Matching a wanted formation energy within crystals of space group P4/mmm

We want a crystal with a formation energy of −0.5059 eV/atom, give or take 0.1000 eV/atom, from a set of 13 crystals of space group P4/mmm. Each candidate gets its own PBE calculation in VASP 6.6.1. We have the mean nearest-neighbour distance for all candidates from earlier calculations. They are listed here.

```
candidate   mean nearest-neighbour distance (Å)
Zr2AgSbO6                                  2.22
La2CrFeO6                                  2.09
TiNbSiC                                    2.37
BaSrZr2O6                                  2.27
RbZr2BiO6                                  2.24
Ca2LiInO4                                  2.16
BaCoCO2                                    2.13
ScCo2CuS4                                  2.36
K2HgSnBr6                                  3.04
AlAg                                       2.84
Rb2AgBiCl6                                 2.84
La2AlNiO6                                  2.06
TaNb2Ru3                                   2.73
```

The choice is guided by earlier results for crystals of space group P4/mmm. There, crystals with a larger mean nearest-neighbour distance mostly had a higher formation energy.

The search opens with AlAg, whose formation energy is −0.0205 eV/atom. That is above the target. A crystal with a smaller mean nearest-neighbour distance should help, so TiNbSiC (2.37 Å) is next, giving −0.1730 eV/atom. The last result sits above the target. Next comes BaSrZr2O6, with its smaller mean nearest-neighbour distance of 2.27 Å, and it gives −3.2849 eV/atom. By a linear estimate, the target needs a mean nearest-neighbour distance of about 2.36 Å. Among the remaining crystals, ScCo2CuS4 is closest at 2.36 Å. Its result is −0.4293 eV/atom. So the answer is ScCo2CuS4, with −0.4293 eV/atom against a target of −0.5059 eV/atom.